The aim is to find, among 11 films that contain germanium, a crystal whose ionisation energy is within 0.10 eV of 4.46 eV. Each candidate is calculated in turn with PBEsol in VASP. Before the calculations, each structure was relaxed with PBE. The table lists the band gap of each candidate from previous calculations.

| candidate | crystal structure | film | band gap (eV) |
|---|---|---|---|
| SiGeC(11-20) | P3m1 | 10.0 Å | 0.195 |
| Si4Ge2SnC3(11-20) | R3m | 3.5 Å | 0.582 |
| GeO2(0001) | P3_221 | 5.8 Å | 1.826 |
| GeSnO4(010) | Cmmm | 10.0 Å | 0.811 |
| GeSnTeS(010) | Cm | 6.3 Å | 0.509 |
| SiGeO4(100) | Cmmm | 6.1 Å | 2.911 |
| GeSn(110) | zinc blende | 11.0 Å, H-capped | 0.316 |
| SnGeSiC(11-20) | R3m | 3.8 Å | 0.817 |
| SiGe5(11-20) | P3m1 | 4.0 Å, H-capped | 1.826 |
| ZnGeAsP(11-20) | R3m | 8.0 Å | 0.243 |
| GeSn2C(11-20) | P3m1 | 7.9 Å | 0.343 |

Previous results for films that contain germanium link a larger band gap mostly to a higher ionisation energy, and the choice is based on this.

The first candidate, SiGeO4(100), gives 8.22 eV. This is too high, so a crystal with a smaller band gap follows: SnGeSiC(11-20) (0.817 eV), which gives 4.91 eV. A straight line through the last two points gives a band gap of about 0.532 eV. We take GeSnTeS(010), whose band gap of 0.509 eV is nearest among those left, and obtain 4.72 eV. Too high. The next candidate has a smaller band gap: GeSn2C(11-20), at 0.343 eV, gives 4.51 eV. This crystal matches the target of 4.46 eV within tolerance and is the one sought, found after four runs.